Matching a target volume per atom within crystals of space group I4/m

Task: among 10 crystals of space group I4/m, find one with a volume per atom of 17.096 Å³, within 0.200 Å³. Method: r2SCAN. Program: VASP. One candidate per run.

The table gives the known mean atomic mass of each candidate.

| candidate | mean atomic mass (u) |
|---|---|
| PbTiO3 | 61 |
| Sr2NbRuO6 | 47 |
| Sr2NbSnO6 | 48 |
| Ag4TeS5 | 72 |
| Sr2NiReO6 | 52 |
| Cu4Mo | 70 |
| Sr2ZrHfO6 | 54 |
| Sr2NiSeO6 | 41 |
| Lu2ScAlO6 | 52 |
| Au4Mo | 177 |

Earlier results for crystals of space group I4/m show a trend. Those with a higher mean atomic mass mostly have a larger volume per atom. This guides the choice of candidates.

Sr2NiSeO6 is calculated first. The volume per atom is 11.505 Å³. The result is too low. Next is a crystal with a higher mean atomic mass: Au4Mo, with 177 u. It gives 17.057 Å³. This crystal meets the target. The search is complete.